### Finding the biaxial strain in the (010) plane that gives Si3Ge3N8 (C2) a set volume per atom

Task: find the biaxial strain in the (010) plane at which Si3Ge3N8 (C2) has a volume per atom of 10.807 Å³ ± 0.010 Å³, using MACE-MPA-0 in MACE 0.3.16. Calculations are limited to the settings 0, +0.75, +1.5 and +2.25 %.

At +1.5 %, the first result is 10.885 Å³.

So far the result is too high, and stretching a crystal usually gives it more volume. The search therefore moves to +0.75 % and obtains 10.804 Å³.

That meets the target 10.807 Å³ within the tolerance. Search complete after two runs.

Interpolation between runs puts the exact value of 10.807 Å³ at about +0.778 %.